This section searches for the biaxial strain in the (0001) plane that gives TiSiC2 (P3m1) a mean nearest-neighbour distance of 1.9320 Å, with a tolerance of 0.0006 Å. All runs use PET-OMAD-S, as implemented in UPET. Calculations are available only at -0.8, 0, +0.8 and +1.6 %.

At −0.8 %, the first run yields 1.9205 Å. The value so far is too low. Since stretching a crystal usually moves its atoms apart, the next setting is +0.8 %, which gives 1.9289 Å. A straight line through the last two runs reaches the target at about +1.39 %. The nearest available setting is +1.6 %, which gives 1.9323 Å. With this result inside the tolerance, the search is complete after three runs.

The following table collects every run described above, ordered as they were carried out.

```
strain (%)  mean nearest-neighbour distance (Å)
−0.8                                     1.9205
0.8                                      1.9289
1.6                                      1.9323
```